At which biaxial strain in the (001) plane does Ni2Pt (P2/m) reach a volume per atom of 11.918 Å³, within 0.010 Å³? I worked this out with EAM calculations in LAMMPS. The setup allows runs at 0, +0.5, +1 and +1.5 %, but not at any other setting.

The first run, at +1.5 %, gave 12.050 Å³. With the current value too high, and given that stretching a crystal usually gives it more volume, the sensible next step was +1 %. It produced 11.985 Å³. A linear estimate from the last two runs gives about +0.48 %. Running at +0.5 %, the nearest setting available, gave 11.921 Å³. With that, the target of 11.918 Å³ is met within the tolerance, and the search is done.

Below is a table of all the runs described above, in the order I made them.

```
strain (%)  volume per atom (Å³)
1.5                       12.050
1                         11.985
0.5                       11.921
```